This page records a search for the biaxial strain in the (0001) plane that gives HfCd2 (P6_3/mmc) a mean nearest-neighbour distance of 2.8950 Å, within 0.0020 Å. All runs were made with PBEsol in Quantum ESPRESSO. Only the settings -2, -1, 0, +1 and +2 % can be used for the runs.

At 0 %, a value of 2.8874 Å is found in the first run.
Because stretching a crystal usually moves its atoms apart, a value that is too low indicates on which side the next setting should lie. The setting +2 % was taken and yielded 2.8994 Å.
Linear estimation from the last two runs points to about +1.3 %, so +1 % is used as the nearest setting. This yields 2.8938 Å.
The result lies close enough to the target, and no further runs are needed. In total, three runs were made.